Which of 10 films that contain bromine has an electron affinity of 4.32 eV, within 0.10 eV? We answer this by calculating candidates one by one with HSE06@PBE in GPAW 26.7.0. These calculations start from structures previously relaxed with PBEsol.

Earlier calculations provide the band gap of each candidate, and we list these values here.

```
candidate         crystal structure                    film  band gap (eV)
Cs2SnI4Br2(110)                Imm2                   6.6 Å            1.6
CsRbSiI5Br(010)                Imm2                   7.9 Å            1.5
CsBrF(110)                   I4/mmm                   9.1 Å            3.9
Cs2BrClO6(010)                   Cm                   6.4 Å            5.9
Sr2MgH5Br(10-10)                  –  9 Å, Br at the surface            3.2
Ag2BrCl(11-20)                 R-3m                   7.9 Å            2.4
CsBr(110)                 CsCl type                  15.0 Å            5.1
Cs2SnBr6(111)                 Fm-3m                   6.2 Å            2.9
NaBr(001)                 rock salt                  11.8 Å            5.4
Rb2IBr(110)                  P4/mmm                   7.1 Å            5.1
```

For films that contain bromine, a larger band gap mostly goes with a smaller electron affinity, as earlier results show. We use this to choose among the candidates.

We begin with CsBrF(110), which gives 2.70 eV. The value lies below the target, so the next candidate should have a smaller band gap. We choose Ag2BrCl(11-20) (2.4 eV) and obtain 4.27 eV. This is the crystal that was sought, so the search ends here.